Here we have 12 crystals that contain ruthenium. We want one whose maximum zone-centre phonon frequency without LO shift is 377 cm⁻¹, give or take 10 cm⁻¹. The runs use SevenNet-0 in SevenNet, one candidate at a time. Each candidate's mean atomic mass is known in advance. It is listed below.

| candidate | mean atomic mass (u) |
|---|---|
| TaRhRu2 (P4/mmm) | 121.5 |
| AlRu2Mo (P4/mmm) | 81.3 |
| FeRu (CsCl type) | 78.5 |
| NiPdRu2Si4 (Pm) | 59.9 |
| SrRu2PbO6 (Imm2) | 59.3 |
| Ti2CuRu (P4/mmm) | 65.1 |
| Ca2LiRuO6 (I4/m) | 28.4 |
| NiCuRu (P3m1) | 74.4 |
| NiRu5 (P-6m2) | 94.0 |
| Co2Ni2RuSi10 (I4mm) | 41.1 |
| Al2CoRu (Heusler) | 53.5 |
| AlRu8W3 (R3m) | 115.6 |

For crystals that contain ruthenium, earlier results link mean atomic mass and maximum zone-centre phonon frequency without LO shift. Where the mean atomic mass is higher, the maximum zone-centre phonon frequency without LO shift is mostly lower. This helps us pick candidates.

1. Our first choice is TaRhRu2. The calculated maximum zone-centre phonon frequency without LO shift is 154 cm⁻¹.
2. The value is below the target. Next comes AlRu2Mo, whose mean atomic mass is lower at 81.3 u. The result is 283 cm⁻¹.
3. Linear estimate puts the mean atomic mass at about 52.0 u, so Al2CoRu (53.5 u) is next. It gives 309 cm⁻¹.
4. The result is too low. A crystal with a lower mean atomic mass should help. We choose Co2Ni2RuSi10, at 41.1 u, and get 374 cm⁻¹.

So this is the crystal we were looking for.